Among 12 crystals of three elements, one with a minimum direct gap of 2.0 eV (tolerance 0.1 eV) is wanted. Candidates are calculated singly with LDA in SIESTA 5.4.2. Before these calculations, all structures had been relaxed with PBEsol. Known values of the mean atomic mass for the candidates:

```
candidate	mean atomic mass (u)
K5AgTe3 (P-62m)	76.2
Ba5As3H (P6_3/mcm)	101.4
LiNbS3 (R-3)	39.2
SiSn3C4 (P-43m)	54.0
RbAuO (I4/mmm)	99.5
MgCdF4 (Cmmm)	35.5
Rb3ZnCl5 (I4/mcm)	55.4
YAlN2 (P3m1)	36.0
Hf2TiO6 (P-3m1)	55.6
Zn4CdTe5 (R3m)	101.2
NaBH4 (P4_2/nmc)	6.3
TiSi3O8 (R-3m)	21.7
```

Among crystals of three elements, a higher mean atomic mass has mostly gone with a smaller minimum direct gap in earlier results. The search uses this to pick candidates. The search begins with RbAuO, whose minimum direct gap is 1.5 eV. Since the value is too low, we choose K5AgTe3, whose mean atomic mass is lower at 76.2 u. The result is 1.1 eV. This runs against the rule of thumb. The result for K5AgTe3 lies further from the target, so the mean atomic mass does not tell the whole story. Since the value is too low, we choose Hf2TiO6, whose mean atomic mass is lower at 55.6 u. The result is 2.0 eV. With this result, the sought crystal is found and the search is complete.